# Matching a wanted surface energy across films that contain lead

Which of 10 films that contain lead has a surface energy of 0.9 J/m², within 0.1 J/m²? We calculate the surface energy for one candidate at a time, with PET-OMAD-S in UPET 0.3.1.

We already know the mean nearest-neighbour distance of every candidate from earlier calculations. Here they are.

```json
[
  {"candidate": "PbSnS2(010)", "crystal structure": "Amm2", "film": "6.1 Å", "mean nearest-neighbour distance (Å)": 2.5457},
  {"candidate": "LiCuPb(11-20)", "crystal structure": "P6_3/mmc", "film": "4.7 Å", "mean nearest-neighbour distance (Å)": 2.6909},
  {"candidate": "Pb4Te2SeS(010)", "crystal structure": "C2/m", "film": "4.4 Å", "mean nearest-neighbour distance (Å)": 2.8321},
  {"candidate": "PtRhPb4(110)", "crystal structure": "Cmme", "film": "5.1 Å", "mean nearest-neighbour distance (Å)": 2.7175},
  {"candidate": "BaHgPb(001)", "crystal structure": "C2/m", "film": "12.2 Å", "mean nearest-neighbour distance (Å)": 3.1697},
  {"candidate": "Pb2SeS(100)", "crystal structure": "P4/nmm", "film": "6.4 Å", "mean nearest-neighbour distance (Å)": 2.7043},
  {"candidate": "CaAl2SiPb(11-20)", "crystal structure": "P3m1", "film": "6.5 Å", "mean nearest-neighbour distance (Å)": 2.6564},
  {"candidate": "Si5Pb(11-20)", "crystal structure": "P3m1", "film": "4.0 Å", "mean nearest-neighbour distance (Å)": 2.4512},
  {"candidate": "Pb4TeSeS2(11-20)", "crystal structure": "R3m", "film": "8.8 Å", "mean nearest-neighbour distance (Å)": 2.8064},
  {"candidate": "SnPbTeSe(11-20)", "crystal structure": "R3m", "film": "6.6 Å", "mean nearest-neighbour distance (Å)": 2.8202}
]
```

Earlier data on films that contain lead show a trend. Those with a larger mean nearest-neighbour distance mostly have a lower surface energy. We let this trend guide the search. The search begins with Pb4Te2SeS(010), at a surface energy of 0.3 J/m². Below the target. Next comes Si5Pb(11-20), with a smaller mean nearest-neighbour distance of 2.4512 Å. It gives 0.9 J/m². So this crystal is the one we want. The search ends.